The transverse strain of WP2 (Cmc2_1) depends on the strain along [100] under uniaxial stress. Using LDA in GPAW, we search for the setting that brings it to -0.52 %, within 0.06 %. Calculations can be carried out only at the following settings: -2.4, -1.2, +1.2 and +2.4 %.

We begin at -2.4 % and obtain 0.58 %.

The value obtained so far is too high. Since a crystal that is stretched in one direction usually shrinks across it, the next run uses -1.2 %, which gives 0.29 %.

A linear estimate from the last two runs places the target near +2.2 %. We therefore run at +2.4 %, the closest setting available, and obtain -0.54 %.

Since this is within the tolerance, the search is complete.